Matching a target density among crystals of three elements

Among 9 crystals of three elements, a crystal with a density of 14.2 g/cm³, within 0.4 g/cm³, was sought. Candidates were calculated one after another with PBE in VASP 6.6.1.

The known values of mean atomic mass for the candidates were:

| candidate | structure | mean atomic mass (u) |
|---|---|---|
| TaMo3C4 | Pm-3m | 64.6 |
| Au3Pt3Mo2 | P4mm | 171.0 |
| Si6SnC7 | I-4m2 | 26.5 |
| SrHfO3 | Pnma | 62.8 |
| Hf4SeS7 | R3m | 84.8 |
| GaIn4As5 | I-4m2 | 90.4 |
| CuPt2O3 | I4/mmm | 83.6 |
| Si2GeSb4 | P2_1/m | 88.0 |
| Zr3NbN4 | I4/mmm | 52.8 |

For crystals of three elements, earlier results showed that the density was mostly higher where the mean atomic mass was higher. The search made use of this.

First, Si6SnC7 was calculated, giving 3.9 g/cm³. The result fell short of the target, and Si2GeSb4, whose mean atomic mass was 88.0 u, was chosen for its higher mean atomic mass. It gave 4.4 g/cm³. Since the value was below the target, the search moved to a higher mean atomic mass with Au3Pt3Mo2, at 171.0 u, which gave 17.2 g/cm³. The result exceeded the target, and GaIn4As5, whose mean atomic mass was 90.4 u, was chosen for its lower mean atomic mass. It gave 5.3 g/cm³. The search was stopped at this point. Judged by the results and by the rule behind the search, the crystal sought should have had a mean atomic mass from 90.4 u to 171.0 u. None of the untried candidates lay within these bounds. The closest value recorded, 17.2 g/cm³, belonged to Au3Pt3Mo2.